Calculations with PET-OMat-S in UPET were used to find, among 15 crystals of three elements, one whose Young's modulus is 165.85 GPa, within 8.00 GPa. One candidate was calculated at a time. The table below gives the volume per atom for each candidate, as obtained in earlier calculations.

| candidate | structure | volume per atom (Å³) |
|---|---|---|
| TiAlAg2 | P4/mmm | 16.94 |
| Ti2Ni3S2 | R-3m | 13.55 |
| HfTa2C3 | Cmcm | 11.60 |
| ZnSiN2 | P3m1 | 10.78 |
| AlCoCu | Pmmm | 14.22 |
| Ca3TaO4 | Pm-3m | 12.96 |
| Si3Pb5C4 | Pm | 23.07 |
| InCoNi | P6_3/mmc | 14.02 |
| NaSbTe2 | P4/mmm | 30.69 |
| PdPtSn8 | C222 | 24.89 |
| Sc5As4Se | I4/m | 20.65 |
| CuAsTe2 | P-4m2 | 28.86 |
| TiCrN | Cmmm | 11.09 |
| FePtB2 | Pmc2_1 | 9.45 |
| In4NiCu | P4/mmm | 20.78 |

Earlier results for crystals of three elements show that those with a larger volume per atom mostly have a lower Young's modulus, and this was used to guide the choice of candidates.

1. A value of 38.05 GPa was obtained for Si3Pb5C4, the first candidate.
2. Too low, so the search moved to a smaller volume per atom, choosing AlCoCu at 14.22 Å³. It gave 148.51 GPa.
3. From a straight line through the last two results, a volume per atom of about 12.83 Å³ would be needed. Ca3TaO4, with 12.96 Å³, is the closest of those left and gave 163.39 GPa.

The tolerance is met, so this is the crystal that was being looked for.